For AlN (wurtzite), we look for the pressure that brings the lattice parameter c to 5.013 Å, allowing a deviation of 0.003 Å, and we do so by running optB88-vdW calculations in SIESTA. We should keep in mind that runs are possible only at 0, 1.5, 3, 4.5 and 6 GPa.

The search opens with a run at 0 GPa, which gives 5.039 Å. So far the result is too high. Physics tells us that pressure usually shortens the lattice parameters, and following that hint we move to 1.5 GPa, where the value comes out at 5.024 Å. Fitting a straight line to the last two points, we expect the target at about 2.6 GPa, so the next run is at 3 GPa, the nearest available setting. It yields 5.011 Å. This meets the target of 5.013 Å within the tolerance, which brings the search to an end.